Screening magnesium vacancies for a target defect formation energy

PET-OMat-S calculations in UPET, one candidate at a time, are used to find which of 12 magnesium vacancies reaches a defect formation energy of 4.30 eV within 0.30 eV.

Earlier calculations give the outward shift of the neighbours of each candidate:

| candidate | crystal structure | defect | mean outward shift of neighbours (Å) |
|---|---|---|---|
| Mg2CdHgTe4 | Pm | Mg vacancy (site 2 of 2), cell of 31 atoms | −0.189 |
| Mg3Cu2As2Te | P4/mmm | Mg vacancy (6-fold site), cell of 31 atoms | 0.035 |
| MgCdSn2O6 | R3 | Mg vacancy, cell of 39 atoms | 0.132 |
| Mg5Ge | R32 | Mg vacancy (next to 3 Ge and 9 Mg), cell of 23 atoms | −0.050 |
| Mg2SiSnN4 | I-4 | Mg vacancy (site 1 of 2), cell of 31 atoms | 0.228 |
| Mg4NbAlO8 | I-4 | Mg vacancy, cell of 27 atoms | 0.242 |
| MgTe | wurtzite | Mg vacancy, cell of 35 atoms | −0.161 |
| Mg2SiGeN4 | P2_1 | Mg vacancy (site 1 of 2), cell of 31 atoms | 0.180 |
| MgAl3B8 | P6/mmm | Mg vacancy, cell of 47 atoms | 0.003 |
| Y2Mg | R32 | Mg vacancy, cell of 23 atoms | 0.018 |
| MgRh2O4 | spinel | Mg vacancy, cell of 27 atoms | 0.145 |
| MgZnSe2 | Cm | Mg vacancy (site 2 of 2), +0.8% biaxial strain in the (10-10) plane, cell of 31 atoms | −0.078 |

Guided by earlier results, in which magnesium vacancies with a larger outward shift of the neighbours mostly show a higher defect formation energy, the search proceeds accordingly.

The first candidate, the Mg vacancy in Mg2CdHgTe4, gives 3.26 eV. This is too low, so a crystal with a larger outward shift of the neighbours follows: the Mg vacancy in MgZnSe2 (−0.078 Å), giving 4.44 eV. This crystal fulfils the requirement, and the search is complete after two runs.